In this example we search among 13 films that contain titanium. The goal is a density of states near the Fermi level of 0.72 states/eV per atom, within 0.06 states/eV per atom. We run PBE calculations in SIESTA, one candidate after another. Here is a table of the mean nearest-neighbour distance for all candidates. The values come from earlier calculations.

| candidate | crystal structure | film | mean nearest-neighbour distance (Å) |
|---|---|---|---|
| TiCu(001) | P4/nmm | 17.8 Å | 2.593 |
| HfTi3N4(010) | C2/m | 6.1 Å | 2.031 |
| TiSi(001) | Pnma | 5.0 Å | 2.489 |
| TiSi2(001) | Cmcm | 3.6 Å | 2.479 |
| Ti2Al3Ga3(100) | – | 8 Å, Al at the surface | 2.705 |
| TiAlCoIr(110) | – | 8 Å, Ti at the surface | 2.513 |
| TiTa(0001) | – | 9 Å, Ta at the surface | 2.877 |
| LiTiS2(10-10) | P-3m1 | 11.7 Å | 2.431 |
| TiTaNbC3(010) | Imm2 | 6.6 Å | 2.151 |
| Zr2TiN3(001) | I4/mmm | 20.3 Å | 2.186 |
| TiNbO4(100) | Cmmm | 6.6 Å | 1.918 |
| TiCd(100) | P4/nmm | 5.7 Å | 2.791 |
| TiNb(0001) | – | 9 Å, Nb at the surface | 2.913 |

The mean nearest-neighbour distance is a good guide here. For films that contain titanium, earlier results show that a larger mean nearest-neighbour distance mostly means a higher density of states near the Fermi level. We choose candidates with this in mind.

Let us begin with TiNbO4(100). Its density of states near the Fermi level is 0.48 states/eV per atom.

This falls short of the target. Next we look for a larger mean nearest-neighbour distance. We take TiTaNbC3(010), whose mean nearest-neighbour distance is 2.151 Å. It yields 0.24 states/eV per atom.

With TiTaNbC3(010), we got further from the target. The rule of thumb did not work here. Other things besides the mean nearest-neighbour distance matter. The search goes on. To raise the value, a crystal with a larger mean nearest-neighbour distance is needed. LiTiS2(10-10), with 2.431 Å, gives 0.40 states/eV per atom.

The value lies below the target. The next candidate should have a larger mean nearest-neighbour distance. TiCu(001) has 2.593 Å, and it gives 0.96 states/eV per atom.

A linear estimate from the last two results places the target near a mean nearest-neighbour distance of 2.524 Å. The closest remaining candidate is TiAlCoIr(110), at 2.513 Å, giving 0.80 states/eV per atom.

A straight line through the last two results puts the target at a mean nearest-neighbour distance of about 2.473 Å. Of the remaining candidates, TiSi2(001) comes nearest (2.479 Å), and it gives 0.74 states/eV per atom.

That is a match. The crystal meets the target of 0.72 states/eV per atom, and the search ends after six runs.